# Searching films that contain calcium for a given density of states near the Fermi level

Which of 16 films that contain calcium has a density of states near the Fermi level of 0.42 states/eV per atom, within 0.05 states/eV per atom? This is answered by calculating the density of states near the Fermi level of one candidate at a time, with PBE in VASP 6.6.1.

For each candidate, the mean nearest-neighbour distance is already known from previous calculations. These values are listed below.

```
candidate          crystal structure                    film  mean nearest-neighbour distance (Å)
Ca2N(11-20)                     R-3m                   5.4 Å                                 2.25
CaMg(11-20)                     R-3m                   3.7 Å                                 3.37
CaTiBePb2(100)                P4/nmm                   9.0 Å                                 2.67
CaCo2As2(100)                 I4/mmm                   8.0 Å                                 2.40
CaZn2Si2(100)                   Imm2                   8.2 Å                                 2.61
CaNi2Si2(100)                 I4/mmm                   4.0 Å                                 2.38
CaSn(100)                       Cmcm                   4.8 Å                                 3.03
CaZrCu2Sn2(11-20)                R3m                   9.0 Å                                 2.69
Ca6MgAu(100)                    C2/m                  11.8 Å                                 3.00
Ca2Li(110)                         –  7 Å, Ca at the surface                                 2.98
CaNi2As2(100)                 I4/mmm                   6.2 Å                                 2.45
CaAl2Si2(11-20)                P-3m1                   6.2 Å                                 2.59
CaAg(001)                       Cmcm                   7.0 Å                                 3.01
Ca2LiMg(110)                 Heusler                   8.4 Å                                 3.34
Ca2LaY(0001)                       –  9 Å, Ca at the surface                                 3.55
CaAl2C2(110)                    P2/m                  10.0 Å                                 2.03
```

The choice of candidates is guided by earlier results for films that contain calcium. In these, a larger mean nearest-neighbour distance has mostly come with a higher density of states near the Fermi level.

The first candidate is CaMg(11-20), and its density of states near the Fermi level comes out as 1.16 states/eV per atom.

That is above the target. The next candidate therefore has a smaller mean nearest-neighbour distance: CaZn2Si2(100), at 2.61 Å, which gives 0.36 states/eV per atom.

By a linear estimate from the last two results, the target corresponds to a mean nearest-neighbour distance near 2.67 Å. The closest remaining candidate is CaTiBePb2(100) (2.67 Å), which yields 0.44 states/eV per atom.

With this result the search is complete. It took three runs in total.